### Finding the shear strain between [11-20] and [1-100] that gives MgZnO2 (R-3m) a target mean nearest-neighbour distance

The task is to find the shear strain between [11-20] and [1-100] that puts the mean nearest-neighbour distance of MgZnO2 (R-3m) at 2.125 Å, with a tolerance of 0.001 Å. We calculate with PBE, using VASP 6.6.1. The available settings are 0, +1.2, +2.4 and +3.6 %. There are no runs at any other setting.

The first run is at 0 % and gives 2.137 Å.

Too high at an extreme setting means the search can only move one way. The next run uses +1.2 % and returns 2.131 Å.

A linear estimate from the last two runs gives about +2.4 %. The closest available setting is +2.4 %, and it gives 2.125 Å.

This lies within the tolerance of the target, and the search is done.

All runs so far, in the sequence in which they were made, are collected below.

| strain (%) | mean nearest-neighbour distance (Å) |
|---|---|
| 0 | 2.137 |
| 1.2 | 2.131 |
| 2.4 | 2.125 |